It was to be found at which biaxial strain in the (110) plane the maximum zone-centre phonon frequency without LO shift of Mg3CdO4 (Pm-3m) comes to 562.7 cm⁻¹, within 2.0 cm⁻¹. For this, calculations were run with PBEsol in VASP. The answer has to be looked for among -1, 0, +1 and +2 %, since runs are possible at these settings only.

A first run was made at 0 % and gave 567.9 cm⁻¹.

Too high a value was obtained, and one run does not show which way to go. A second run at −1 % gave 594.3 cm⁻¹.

The last step went the wrong way, so +2 %, on the other side, was run next. It gave 557.3 cm⁻¹.

The results at 0 % and +2 % lie on either side of the target. A run at +1 %, in between, gave 563.0 cm⁻¹.

This agrees with the target of 562.7 cm⁻¹ within the tolerance. In total, four runs were made.